Target: an effective electron mass of 0.61 mₑ, within 0.02 mₑ, among 9 crystals of four elements. Each candidate is calculated separately with r2SCAN in the unnamed plane-wave code.

Earlier calculations give the band gap of every candidate, listed below.

| candidate | band gap (eV) |
|---|---|
| GaCd2CuS4 (I-42m) | 1.0 |
| SrCaCd4P4 (C2/m) | 1.3 |
| ZnSnAsP (I2_12_12_1) | 0.8 |
| MgInPO5 (P2_1/c) | 3.5 |
| Ta3NbGa4O16 (I-42m) | 2.5 |
| ZrHfTi2O8 (C2/m) | 2.5 |
| La2TaNbS8 (C2) | 0.9 |
| RbYSeO (Pmm2) | 1.2 |
| YSc2GaN4 (I4/mmm) | 0.9 |

Earlier results for crystals of four elements show that those with a larger band gap mostly have a larger effective electron mass as well. That guides which candidate to try.

The first run is for ZnSnAsP: 0.06 mₑ. That's too low, so next is a crystal with a larger band gap: Ta3NbGa4O16, at 2.5 eV. It gives 0.60 mₑ. That matches the target of 0.61 mₑ, and the search is done after two runs.